# Search among crystals that contain germanium by refractive index

A refractive index of 2.13, within 0.03, is the target for a search among 12 crystals that contain germanium. Each candidate is calculated in turn with PBE in VASP.

Values of band gap from earlier calculations are available for all candidates. They are given below.

\begin{tabular}{lr}
\hline
candidate & band gap (eV) \\
\hline
Ti3GeO8 (Immm) & 1.4 \\
TiGeO3 (P4mm) & 1.7 \\
Si5GeN8 (I-4) & 3.6 \\
MgZnGeO4 (Imma) & 1.8 \\
HfGeO4 (I-4m2) & 2.8 \\
TiGeO4 (I4\_1md) & 1.3 \\
Cs2GeCl6 (Fm-3m) & 2.2 \\
GeO2 (R32) & 3.1 \\
SiGeO4 (Pmn2\_1) & 2.6 \\
MgZn2GeO4 (P3m1) & 1.0 \\
MgGeO2 (P2\_1/m) & 2.3 \\
In2SiGeO7 (Cm) & 2.2 \\
\hline
\end{tabular}

Among crystals that contain germanium, a larger band gap has mostly gone with a lower refractive index in earlier results. The choice of candidate is guided by this.

1. The search starts with Ti3GeO8, which gives 2.65.
2. A larger band gap is sought because the last value is too high. The candidate SiGeO4 (2.6 eV) is taken and gives 1.98.
3. A linear estimate from the last two results places the target at a band gap near 2.3 eV. The closest remaining candidate is MgGeO2, at 2.3 eV, which yields 2.14.

The target of 2.13 is met, so this is the crystal that was looked for.